How the biaxial strain in the (10-10) plane was adjusted to set the maximum zone-centre phonon frequency without LO shift of SiC (P6_3mc)

In this example we wanted to know at which biaxial strain in the (10-10) plane the maximum zone-centre phonon frequency without LO shift of SiC (P6_3mc) reached 916.8 cm⁻¹, within 2.0 cm⁻¹. We answered this with PBEsol calculations in GPAW. We could only run calculations at -1, -0.5, 0, +0.5 and +1 %, so we limited the search to these settings.

The first run, at 0 %, gave 908.1 cm⁻¹. That was too low. To learn which way the value changed, we ran a second calculation at +1 %, which gave 887.6 cm⁻¹. From the last two points, a straight line gave about -0.42 % for the target. The nearest available setting was -0.5 %. It gave 918.2 cm⁻¹. The value lay within the tolerance, and the search was complete after three runs.